Tuning the band gap of GaP (zinc blende) by biaxial strain in the (001) plane

At which biaxial strain in the (001) plane does the band gap of GaP (zinc blende) reach 1.585 eV, within 0.020 eV? Calculations with PBE in FLEUR answer this. Calculations can be run at 0, +0.8, +1.6 and +2.4 % only.

Starting at +2.4 % gives 1.213 eV. Run one, at the limit of the range, gave too low a value, which leaves the settings on one side. Of these, +0.8 % is next and yields 1.465 eV. A linear estimate through the last two results gives about +0.04 %. Nearest available is 0 %: 1.591 eV. This meets the target within the tolerance. The search ends after three runs.